Our question: at what share of Si replaced by Sn does the mean nearest-neighbour distance of SiO2 (P6_3/mmc) reach 1.6648 Å, within 0.0100 Å? We answer it with MACE-MPA-0 calculations in MACE 0.3.16. Runs are possible at 0, 25, 50, 75 and 100 %, and at no other setting.

Run one, at 100 %, gives 1.9410 Å.

We started at the extreme setting. The value was too high. So we can only move in one direction, and 50 % comes next. It gives 1.6704 Å. This is within the tolerance, and the search ends. In total we made two runs.